The question addressed here is which of 11 crystals of space group R-3m that contain selenium reaches a bulk modulus of 37.93 GPa, allowing a deviation of 1.00 GPa. Candidates were calculated singly with PET-OMAD-S in UPET. The following table lists the mean nearest-neighbour distance of each candidate, taken from earlier calculations.

| candidate | mean nearest-neighbour distance (Å) |
|---|---|
| CsBiSe2 | 3.10 |
| CdSn3Se4 | 2.92 |
| NaGaSe2 | 2.70 |
| InAgSe2 | 2.79 |
| CsLaSe2 | 3.17 |
| SnPbSe2 | 3.00 |
| NaYSe2 | 2.89 |
| GaHgSe2 | 2.71 |
| CsScSe2 | 2.91 |
| CsYSe2 | 3.03 |
| In4Se3 | 2.87 |

Among crystals of space group R-3m that contain selenium, a larger mean nearest-neighbour distance has in earlier results mostly gone together with a lower bulk modulus, and the search makes use of this.

The search begins with In4Se3, which gives 49.55 GPa.

To lower the result, a candidate with a larger mean nearest-neighbour distance is needed. SnPbSe2, at 3.00 Å, gives 46.40 GPa.

The value lies above the target. CsBiSe2, whose mean nearest-neighbour distance is larger at 3.10 Å, is therefore calculated next and gives 31.42 GPa.

Linear estimate from the last two points: target at a mean nearest-neighbour distance of about 3.06 Å. Closest remaining candidate: CsYSe2, at 3.03 Å. Result: 37.49 GPa.

The result falls within the tolerance, so this crystal is the one that was looked for, and the search ends after four runs.